Which biaxial strain in the (0001) plane brings the mean nearest-neighbour distance of SiSnC2 (P6_3mc) to 1.952 Å, give or take 0.001 Å? The answer comes from PBE calculations in VASP. The data set covers -2.4, -1.6, -0.8 and 0 % and no intermediate settings.

Starting at −2.4 % gives a value of 1.945 Å. It is known that stretching a crystal usually moves its atoms apart. With the current value too low, the next setting is −1.6 %, and it gives 1.952 Å. With the target of 1.952 Å met within the tolerance, the search ends.